At what biaxial strain in the (0001) plane does the band gap of Al2O3 (R-3c) reach 6.178 eV, to within 0.050 eV? Calculations with LDA in ABINIT 10.8.3 answer the question. The structures used here come from an earlier relaxation with PBE, a different method from the one used for the values. Only certain settings are open to the calculations here, namely -2, -1, 0, +1 and +2 %.

The opening run is made at 0 % and returns 5.847 eV. This is below the target, but one run alone cannot say in which direction to move. A second run at +2 % gives 5.250 eV. Drawing a straight line through the two most recent results puts the target near −1.1 %. We run at −1 %, the closest setting on offer, and get 6.040 eV. The direction was right but the step too short, so the next run goes further, to −2 %, and yields 6.205 eV. That is within the tolerance, so the search stops here. An interpolation between the runs places the exact value of 6.178 eV at about −1.84 %.

The full sequence of calculations, as described above, is set out in the table below.

| strain (%) | band gap (eV) |
|---|---|
| 0 | 5.847 |
| 2 | 5.250 |
| −1 | 6.040 |
| −2 | 6.205 |